## The biaxial strain in the (001) plane that gives Zn4Te3S (P-43m) a chosen volume per atom

The question here is at which biaxial strain in the (001) plane the volume per atom of Zn4Te3S (P-43m) reaches 25.043 Å³, within 0.030 Å³. It is answered with PBEsol calculations in VASP. Calculations for this entry are available only at -2.4, -1.6, -0.8 and 0 %.

Starting at −1.6 %, the calculation gives 25.217 Å³. Given that stretching a crystal usually gives it more volume, a result that is too high calls for a move toward −2.4 %. The run there gives 25.023 Å³. This meets the target of 25.043 Å³ within the tolerance, and the search is complete. Exactly 25.043 Å³ would correspond, by interpolation between the runs, to about −2.318 %.